Calculations with r2SCAN in VASP are used, one candidate at a time, to find which of 10 crystals that contain zinc reaches a minimum direct gap of 3.08 eV, allowing 0.20 eV. The table below lists the volume per atom for each candidate, taken from earlier calculations.

```
candidate,volume per atom (Å³)
ZnGeP2 (I-42d),19.9
Zn2BeSeS2 (I-4m2),18.7
Mg6ZnO7 (I4/mmm),9.3
ZnF2 (rutile),11.6
Zn3Pb3Te5S (P3m1),34.9
Zn4CdTe4Se (R3m),28.6
ZnHg3SeS3 (Pm),25.2
ZnWPb2O6 (Fm-3m),12.8
Y4MgZnS8 (F-43m),24.1
LaZnSbO (P4/nmm),21.4
```

For crystals that contain zinc, earlier calculations indicate that where the volume per atom is larger, the minimum direct gap is mostly smaller. This trend steers the search.

The first candidate is LaZnSbO, with a calculated minimum direct gap of 0.20 eV. As the result is too low, the search moves to a smaller volume per atom and takes Mg6ZnO7 (9.3 Å³), which comes out at 4.58 eV. The last two results, taken on a straight line, point to a volume per atom of about 13.4 Å³, so ZnWPb2O6 is chosen, whose volume per atom of 12.8 Å³ is closest among those left. It gives 3.18 eV. The value is close enough to the target of 3.08 eV, so the search ends with this crystal.